### Finding the biaxial strain in the (001) plane that gives ZrSi2 (Fddd) a chosen mean nearest-neighbour distance

We want to know at which biaxial strain in the (001) plane the mean nearest-neighbour distance of ZrSi2 (Fddd) comes to 2.6482 Å, allowing a deviation of 0.0005 Å. Calculations with PBEsol in VASP give the answer. You may choose only among -3, -1.5, 0, +1.5 and +3 %, since no other settings can be run.

We start at 0 %. This gives 2.6466 Å. To correct a value that is too low, we use the fact that stretching a crystal usually moves its atoms apart. This leads to +1.5 %, and the run gives 2.6479 Å. With this result close enough to 2.6482 Å, the search ends after two runs.